**HgTe (zinc blende): pressure needed for a given maximum zone-centre phonon frequency without LO shift**

At which pressure does HgTe (zinc blende) have a maximum zone-centre phonon frequency without LO shift of 122 cm⁻¹? Tolerance 1 cm⁻¹. Runs use PBE+D3 in CP2K. We can compute at 0, 1, 2, 3 and 4 GPa and at no other settings.

Started at 1 GPa. Result: 116 cm⁻¹. Too low. One run does not show which way to go. Second run at 3 GPa: 127 cm⁻¹. From a straight line through the last two results: about 2.1 GPa. Nearest setting, 2 GPa, gives 122 cm⁻¹. The result is within the tolerance. The search is finished after three runs.